### Tuning the basal-plane lattice thermal conductivity at 300 K of SiC (wurtzite) by pressure

For SiC (wurtzite), which pressure gives a basal-plane lattice thermal conductivity at 300 K of 539.9 W/(m K), within 6.0 W/(m K)? Each run is a PBEsol calculation in VASP. Only the following settings are available: 0, 1.5, 3 and 6 GPa.

The first run is at 0 GPa. It gives 512.2 W/(m K). The first run used a setting at one end of the range. Its result was too low. Only settings on one side remain. The next run uses 1.5 GPa and gives 541.4 W/(m K). That meets the tolerance, and the search stops after two runs.